Dependence of the density of Sb2Te3 (Pnma) on biaxial strain in the (100) plane

For Sb2Te3 (Pnma), the aim is a density of 6.357 g/cm³ within 0.007 g/cm³, reached by varying the biaxial strain in the (100) plane. The runs use LDA in CP2K. Calculations are available only at the settings 0, +1, +2 and +3 %.

The search begins at +2 %, where the result is 6.405 g/cm³.

Physical reasoning fixes the next step. The present value is too high, and stretching a crystal usually lowers its density, so the search continues with +3 %, giving 6.354 g/cm³.

This value lies within the tolerance of the target, so the search stops here.

An interpolation between the runs gives about +2.94 % for a value of precisely 6.357 g/cm³.